## Tuning the volume per atom of W4Se5S3 (Cm) by strain along [010] under uniaxial stress

At which strain along [010] under uniaxial stress does the volume per atom of W4Se5S3 (Cm) reach 19.52 Å³, within 0.02 Å³? r2SCAN+D3(BJ) calculations in VASP are used to find out. Only -1.5, -0.75, 0, +0.75 and +1.5 % can be used as settings for the runs.

The search begins at 0 %, with a result of 19.61 Å³. The search moves to -0.75 %, because the value is too high and stretching a crystal usually gives it more volume. The result there is 19.51 Å³.

The tolerance is met, and the search concludes. Between the runs, interpolation gives about -0.675 % for exactly 19.52 Å³.